Calculations with PBE+D3(BJ) in SIESTA are used, one candidate at a time, to find which of 8 crystals that contain aluminium has a band gap of 0.8 eV to within 0.1 eV. All calculations start from structures relaxed earlier with PBEsol. The mean atomic mass is already known for every candidate and is listed below.

| candidate | structure | mean atomic mass (u) |
|---|---|---|
| AlGaInAs3 | Pmn2_1 | 72.72 |
| Al5As2P3 | Imm2 | 37.77 |
| Al2InN3 | Cmc2_1 | 35.13 |
| Al2SbP | R3m | 51.67 |
| AlBP2 | R3m | 24.93 |
| AlIn2Sb3 | I-4m2 | 103.65 |
| Al4Ga4AsP7 | P3m1 | 42.41 |
| AlN | wurtzite | 20.49 |

Among crystals that contain aluminium, a higher mean atomic mass has mostly gone with a smaller band gap in earlier results, and the choice of candidates follows this.

For Al2InN3, the first candidate, the band gap comes out as 1.7 eV. Since the value is too high, a crystal with a higher mean atomic mass is chosen next. This is Al2SbP, with 51.67 u, and it gives 0.5 eV. The last two results, joined by a straight line, point to a mean atomic mass of about 47.54 u. With 42.41 u, Al4Ga4AsP7 comes closest of the remaining candidates. Its result is 1.2 eV. Taken together, the three runs narrow the expected mean atomic mass of the wanted crystal to the range between 42.41 u and 51.67 u, with 0.8 eV as the aim. None of the candidates not yet tried lies in that range, so the search stops here. The closest value obtained was 0.5 eV, for Al2SbP.